For PtIr3 (Cmmm), we want to find the strain along [100] under uniaxial stress at which the density comes to 21.68 g/cm³, within 0.01 g/cm³. We answer this with calculations using PBE in VASP. It helps to know from the start that runs are possible only at 0, +0.8, +1.6 and +2.4 % and at no setting in between.

As a starting point we choose +1.6 %, and the calculation gives 21.52 g/cm³.

The value so far is too low. We know that stretching a crystal usually lowers its density, so the next setting should lie on the side this points to. We try 0 %, which gives 21.68 g/cm³.

This is within the tolerance, so we stop. In total the search needed two runs.